This entry looks for an elastic constant C11 of 227.3 GPa, to within 7.0 GPa, among 9 crystals of the Cu3Au type, calculating one candidate at a time with SevenNet-0 in SevenNet 0.13.0.

From earlier runs, the mean nearest-neighbour distance of each candidate is as follows.

| candidate | mean nearest-neighbour distance (Å) |
|---|---|
| ThSn3 | 3.3655 |
| GaFe3 | 2.5866 |
| MnAl3 | 2.7139 |
| Li3Cu | 2.7796 |
| YIn3 | 3.2917 |
| HfAg3 | 2.9747 |
| Ni3Cu | 2.4954 |
| Al3Ni | 2.7162 |
| MnNi3 | 2.5165 |

For crystals of the Cu3Au type, past results show a larger mean nearest-neighbour distance usually together with a lower elastic constant C11. Candidates are picked accordingly.

The search starts with Al3Ni, whose elastic constant C11 comes out at 134.1 GPa. Since this falls short, a candidate with a smaller mean nearest-neighbour distance is chosen: MnNi3 (2.5165 Å), which returns 240.2 GPa. Above target, so the next pick is GaFe3, whose mean nearest-neighbour distance, 2.5866 Å, is larger. Result: 222.7 GPa. Close enough to 227.3 GPa. This crystal is the one, found after three runs.